The target is a lattice parameter c of 3.21 Å for ZrHfN (Cmmm), within 0.01 Å. The corresponding pressure is located by a sequence of PBEsol calculations in VASP. The available runs are restricted to 0, 4, 8 and 16 GPa, and no intermediate settings can be computed.

The initial run is made at 0 GPa and yields 3.25 Å.

The current value is too high. It is known that pressure usually shortens the lattice parameters. The search therefore moves to 8 GPa, which yields 3.21 Å. This value meets the target of 3.21 Å within the tolerance, and no further run is needed.